# RuSi (P2_13): determination of the share of Si replaced by Ge that yields a target density

For RuSi (P2_13), the share of Si replaced by Ge is varied until the density comes within 0.1 g/cm³ of 8.8 g/cm³, with each setting calculated in the unnamed code at the PBEsol level. Calculations can be performed only at 0, 25, 50, 87.5 and 100 %.

Starting at 0 %, the first result is 8.3 g/cm³. The first run was made at the extreme setting of the range, and the value obtained there was too low. Only settings on one side remain, so 50 % is run next. It gives 9.3 g/cm³. A straight line through the last two runs reaches the target at about 25 %. The nearest available setting, 25 %, is used next and gives 8.8 g/cm³. The search therefore ends, the target of 8.8 g/cm³ having been reached within the tolerance after three runs.